Among 11 crystals of space group P-3m1, one with a volume per atom of 13.3 Å³ (tolerance 0.5 Å³) is sought. Each candidate is calculated in turn at the LDA level in GPAW.

For all candidates the mean atomic mass is available in advance:

```
candidate   mean atomic mass (u)
TaAl5Si2C4                  35.0
BaCd2As2                   102.4
Rb2PtC2                     78.0
CaCd2As2                    82.9
LaYSc2O6                    41.4
Ta3SiGe2                   119.4
Nb3C2                       60.5
ZnHgPt2Si4                  96.1
SrCd2As2                    92.5
InCu3                       76.4
Ge2Sb2S5                    61.0
```

Earlier results for crystals of space group P-3m1 show that those with a higher mean atomic mass mostly have a larger volume per atom. This guides the choice of candidates.

BaCd2As2 is calculated first and gives 25.8 Å³. The result exceeds the target. The next candidate has a lower mean atomic mass: LaYSc2O6 (41.4 u), which gives 13.6 Å³. The result matches the target, which identifies this crystal as the one sought and ends the search.